## Choosing among crystals that contain titanium by their mean nearest-neighbour distances

The task is to find, among 13 crystals that contain titanium, one whose mean nearest-neighbour distance is 2.008 Å to within 0.030 Å. Each candidate is calculated separately with SevenNet-0 in SevenNet.

We already know the mean atomic mass of each candidate. The values are these:

```
candidate      structure  mean atomic mass (u)
ZrHf2TiSe8         I-42m                 93.99
HfTi3O8            I-42m                 37.51
TiSnPb2O6           I4/m                 67.70
HfTiO               P2/c                 80.79
KLaTi2O6            Pmm2                 36.97
Ti3SiO8             Immm                 24.97
Ba4ZrTi2SnO12       Pmm2                 52.35
Ca2Ti2SO5           Amm2                 28.79
Zr2HfTiO8            R3m                 44.73
TiAl2              P-3m1                 33.94
MgTiB2O6             R-3                 18.98
TiVO4            P-42_1m                 27.13
TiIn3O6               R3                 48.83
```

Among crystals that contain titanium, a higher mean atomic mass mostly goes with a larger mean nearest-neighbour distance, according to earlier results. We use this to choose the next candidate.

We begin with TiVO4. Its mean nearest-neighbour distance comes out as 1.895 Å. Since the value is too low, we choose TiAl2, whose mean atomic mass is higher, at 33.94 u. Its result is 2.767 Å. From a straight line through the two latest results, we expect the target near a mean atomic mass of 28.01 u. The nearest remaining candidate is Ca2Ti2SO5, with 28.79 u, which gives 2.016 Å. Since this result lies within the tolerance, this crystal is the one sought.